At which number of layers does the electron affinity of MoS2 (P6_3/mmc) come to 4.564 eV, within 0.009 eV? Calculations with rev-vdW-DF2 in VASP answer this. Only the settings 1, 2, 3 and 4 layers are available for this search.

A first run at 2 layers returns 4.436 eV.

This is below the target. One run does not show which way to move, so a second run follows at 1 layer. It gives 4.389 eV.

That step led away from the target, so the search turns to 3 layers and obtains 4.515 eV.

The step went the right way and stopped short, so the run at 4 layers, further along, follows and gives 4.561 eV.

With this result inside the tolerance, the search concludes after four runs.